For IrO2 (rutile), the strain along [001] under uniaxial stress is sought at which the density comes to 11.59 g/cm³, within 0.01 g/cm³. Each run is a calculation with PBEsol in VASP 6.6.1. The set of settings at which calculations were possible is limited to -3, -1.5, 0, +1.5 and +3 %.

At 0 %, the initial run yields 11.70 g/cm³. Given that the present result is too high, and given that stretching a crystal usually lowers its density, the appropriate next setting is +1.5 %. It gives 11.64 g/cm³. The last two results, joined by a straight line, indicate a setting of about +2.8 %. The next run uses the closest available value, +3 %, and gives 11.58 g/cm³. This lies within the tolerance around the target of 11.59 g/cm³, and the search ends after three runs.